# Which of the films with (11-20) faces has the wanted electron affinity

Among 9 films with (11-20) faces, we want one with an electron affinity of 4.557 eV, give or take 0.100 eV. The calculations use HSEsol in VASP 6.6.1 and treat one candidate per run. We did not relax the structures with the same method: that step was done with PBEsol. The following table gives the band gap for each candidate, as obtained in earlier calculations.

| candidate | crystal structure | film | band gap (eV) |
|---|---|---|---|
| MgZnTe2(11-20) | R3m | 6.6 Å | 2.5 |
| AlGa2SbAs2(11-20) | P3m1 | 8.3 Å | 1.4 |
| Mg3ZnO4(11-20) | R-3m | 7.5 Å | 2.8 |
| YSc2Cu3O6(11-20) | – | 10 Å, Y at the surface | 2.9 |
| AlBSbAs(11-20) | R3m | 7.7 Å | 1.2 |
| Ba2SO(11-20) | R-3m | 8.3 Å | 3.1 |
| Ga2In2AsPN2(11-20) | – | 7 Å, P at the surface | 0.4 |
| Al2InP3(11-20) | P3m1 | 4.0 Å | 2.8 |
| Y6Sc3Al3S4O14(11-20) | – | 8 Å, S at the surface | 4.4 |

To choose the next candidate, the workflow relies on earlier results for films with (11-20) faces: in these, a larger band gap mostly comes with a smaller electron affinity. First up is YSc2Cu3O6(11-20), with a result of 1.101 eV. The result is below the target. We move to a crystal with a smaller band gap, Ga2In2AsPN2(11-20) at 0.4 eV, and obtain 4.591 eV. This crystal therefore meets the target of 4.557 eV, and the search is complete after two runs.